# Finding the biaxial strain in the (0001) plane that gives MgGeN2 (P3m1) a chosen density

In this part I wanted to find out at which biaxial strain in the (0001) plane the density of MgGeN2 (P3m1) reaches 4.330 g/cm³, within 0.010 g/cm³. To answer this I ran calculations with MS2 in VASP 6.6.1. Runs were possible only at -2.25, -1.5, -0.75 and 0 %, so I had to choose from these values.

For a starting point I chose -0.75 %. This gave 4.354 g/cm³. The value so far was too high. Since stretching a crystal usually lowers its density, I moved to 0 %, which gave 4.305 g/cm³. So the search ended here. The settings -0.75 % and 0 % are next to each other, and their results bracket 4.330 g/cm³ without either being close enough. I report -0.75 % as the closest, with 4.354 g/cm³. Drawing a straight line between the two results, I estimate that the target would be reached at about -0.38 %.